Finding the right share of Se replaced by S for a chosen effective hole mass in Zn2AlAgSe4 (I-42m)

The question here is which share of Se replaced by S brings the effective hole mass of Zn2AlAgSe4 (I-42m) to 0.535 mₑ, within 0.010 mₑ. We answer it with PBEsol calculations in the unnamed code. Results can be obtained for 0, 25, 75 and 100 % and nothing in between.

The search opens at 25 %, with a result of 0.325 mₑ. That lies below the target. To see which way to go, a second run is made at 75 %, and it gives 0.431 mₑ.

This is closer, but not there yet. The next run goes further, to 100 %, and gives 0.532 mₑ. This meets the target of 0.535 mₑ within the tolerance, so no further runs are needed. In all, the search took three runs.